Adjusting the share of Br replaced by Cl to obtain a chosen lattice parameter b for BiSBr (Pnma)

To find out at which share of Br replaced by Cl the lattice parameter b of BiSBr (Pnma) equals 4.038 Å to within 0.003 Å, a series of PBE+D3(BJ) calculations was run in VASP 6.6.1. Only the settings 0, 25, 50, 75 and 100 % were available for the runs.

I started with a run at 75 %, which gives 4.005 Å.

As the value so far is too low and one run gives no direction, a second calculation at 100 % was carried out, with the result 3.987 Å.

Drawing a straight line through the last two results, the target would be reached at about 29 %. The closest setting available is 25 %, and it gives 4.038 Å.

As this falls within the allowed deviation from 4.038 Å, the search stopped here, having taken three runs in total.